Here the goal is a maximum zone-centre phonon frequency without LO shift of 364.38 cm⁻¹, to within 20.00 cm⁻¹, among 15 crystals of three elements. I did the calculations one by one with SevenNet-l3i5 in SevenNet 0.13.0.

The table below lists the mean nearest-neighbour distance of every candidate, as known from earlier calculations.

| candidate | mean nearest-neighbour distance (Å) |
|---|---|
| AlIn5N6 (Cm) | 2.0847 |
| NbRu3O8 (Cmmm) | 1.9865 |
| Pt8Si5Ge3 (Pm) | 2.4613 |
| PbClF (P4/nmm) | 2.7535 |
| SiSn3C4 (P-43m) | 2.0331 |
| BaCaAs (I4/mmm) | 3.0876 |
| Cu3Si4O12 (Im-3) | 1.8146 |
| Al7As4P3 (C2) | 2.4066 |
| Na2CuO2 (I4/mmm) | 2.0120 |
| Sc3In5N8 (P-4) | 2.1354 |
| Nb7CrN8 (P-3m1) | 2.2241 |
| MnFe2Ni9 (P-3m1) | 2.4743 |
| LaNbO3 (cubic perovskite) | 2.2162 |
| PdIrRe6 (P-6m2) | 2.6996 |
| NiPdPt2 (Pmmm) | 2.6961 |

Among crystals of three elements, a larger mean nearest-neighbour distance has mostly gone with a lower maximum zone-centre phonon frequency without LO shift in earlier results. I relied on that when picking candidates.

1. For Na2CuO2, my first candidate, the maximum zone-centre phonon frequency without LO shift is 738.49 cm⁻¹.
2. Since the value is too high, the next choice is NiPdPt2, whose mean nearest-neighbour distance is larger at 2.6961 Å. The result is 215.40 cm⁻¹.
3. Fitting a straight line to the last two results, the target should be at a mean nearest-neighbour distance of roughly 2.5013 Å. The closest remaining candidate is MnFe2Ni9 (2.4743 Å), which gives 279.35 cm⁻¹.
4. The straight line through the last two points hits the target around a mean nearest-neighbour distance of 2.1794 Å. LaNbO3 is closest among the rest, with 2.2162 Å, and gives 663.77 cm⁻¹.
5. A straight line through the last two results puts the target at a mean nearest-neighbour distance of about 2.4172 Å. Of the candidates left, Al7As4P3 comes nearest with 2.4066 Å, and it gives 411.75 cm⁻¹.
6. A linear estimate from the last two results gives a mean nearest-neighbour distance of roughly 2.4424 Å, so I went with Pt8Si5Ge3 (2.4613 Å), the closest left, and got 364.14 cm⁻¹.

So this is the crystal I was looking for.